# Setting the pressure so that Si5C7 (Amm2) has the required lattice parameter a

The lattice parameter a of Si5C7 (Amm2) is to be brought to 6.5100 Å, within 0.0200 Å, by choosing the pressure. Each run is an LDA calculation in CP2K. Restrict the search to 0, 0.5, 1, 1.5 and 2 GPa, since these are the only settings at which runs can be carried out.

A first calculation at 0 GPa yields 6.7426 Å.
The current result is too high. Given that pressure usually shortens the lattice parameters, 0.5 GPa is the sensible next choice, and it yields 6.6215 Å.
Linearly, the target would lie at about 0.96 GPa. The closest setting available is 1 GPa. It gives 6.5180 Å.
The result agrees with the target of 6.5100 Å within the tolerance, so no further runs are needed.